**Finding the share of Te replaced by Se that gives TaNbTe8 (P422) a desired mean nearest-neighbour distance**

The question here is at which share of Te replaced by Se the mean nearest-neighbour distance of TaNbTe8 (P422) reaches 2.61 Å, within 0.02 Å. Calculations with PBEsol in the unnamed plane-wave code are used to answer it. Calculations are available only at the following settings: 0, 37.5, 50, 87.5 and 100 %.

The search opens with a run at 50 %, which gives 2.70 Å.

The value is above the target, but a single run does not show the direction, so we try 87.5 % next and obtain 2.61 Å. This is close enough to 2.61 Å to end the search, which took two runs in total.